### Si3Ge (Cm): choosing the share of Si replaced by B to reach a target lattice parameter c

The target is a lattice parameter c of 6.7034 Å for Si3Ge (Cm), with a tolerance of 0.0080 Å. We vary the share of Si replaced by B and calculate each setting with PBEsol in GPAW 26.7.0. For this question the available settings are 0, 2.78, 5.56 and 11.11 %. Intermediate values cannot be run.

At 2.78 %, the first calculation gives 6.6884 Å. This is too low, and one run does not tell us which way to go, so a second run is made at 5.56 %. It gives 6.6457 Å. We reverse direction and run at 0 %, which gives 6.7276 Å. Between the neighbouring settings 0 % and 2.78 % the result crosses the target of 6.7034 Å, but neither run is within the tolerance. We therefore report the closer one, 2.78 %, with 6.6884 Å. A straight line through the two results suggests the target lies at about 1.7 %.

The table below lists all of the runs described above, in the order in which they were made.

```
share replaced (%)	c (Å)
2.78	6.6884
5.56	6.6457
0	6.7276
```